For Sn4Se5S3 (Cm) I wanted the biaxial strain in the (100) plane at which the volume per atom reaches 23.341 Å³, within 0.030 Å³. I searched for it with LDA calculations in CP2K. Runs can be done at -2, -1, 0, +1 and +2 % and at no other setting.

The first run, at 0 %, gave 23.528 Å³. At this point the result was too high. It is known that stretching a crystal usually gives it more volume, and that told me which side to search on. The next setting was -1 %, with a result of 23.357 Å³. Since this lies within the tolerance, no further runs were needed. The search took two runs in total.